# Finding the share of Sr replaced by Ca that gives Sr2HfSnO6 (I4/m) the wanted lattice parameter c

We want the share of Sr replaced by Ca at which Sr2HfSnO6 (I4/m) has a lattice parameter c of 8.289 Å, give or take 0.006 Å. I used MACE-MPA-0 in MACE 0.3.16 to find it. The settings available to me are 0, 25, 50, 75 and 100 %, and nothing in between.

Starting at 50 %, I got 8.240 Å. That lies below the target. A second run at 25 % was needed to find the direction. It gives 8.269 Å. From the last two runs, a linear estimate gives about 8 %. The closest available choice is 0 %. The result there is 8.291 Å. That result meets the target within the tolerance. No further runs are needed.